Searching crystals that contain tungsten for a given formation energy

I wanted one of 11 crystals that contain tungsten with a formation energy of -1.90 eV/atom, within 0.09 eV/atom. The candidates were calculated one by one with PBE in Quantum ESPRESSO. The mean atomic mass is already known for every candidate:

\begin{tabular}{lr}
\hline
candidate & mean atomic mass (u) \\
\hline
V3WO8 (Pmmm) & 38.72 \\
TiWO4 (C2/m) & 49.28 \\
TiPtRuW (P4mm) & 131.96 \\
TiV2W3N6 (Imm2) & 65.44 \\
W4BS (I-4m2) & 129.71 \\
NbW2Mo2 (Cm) & 130.50 \\
NbW2MoC4 (Cmm2) & 75.57 \\
ZrWN2 (P6\_3/mmc) & 75.77 \\
ZrWTe8 (P422) & 129.59 \\
WMoO4 (P2\_1/c) & 57.30 \\
PdW (P4/mmm) & 145.13 \\
\hline
\end{tabular}

For crystals that contain tungsten, earlier results suggest that those with a higher mean atomic mass mostly have a higher formation energy too. That helps narrow down which candidate to try.

I started with PdW, which gives 0.11 eV/atom.

That's too high, so next is a crystal with a lower mean atomic mass: WMoO4, at 57.30 u. It gives -1.87 eV/atom.

This crystal fits -1.90 eV/atom, which means the search is over after two runs.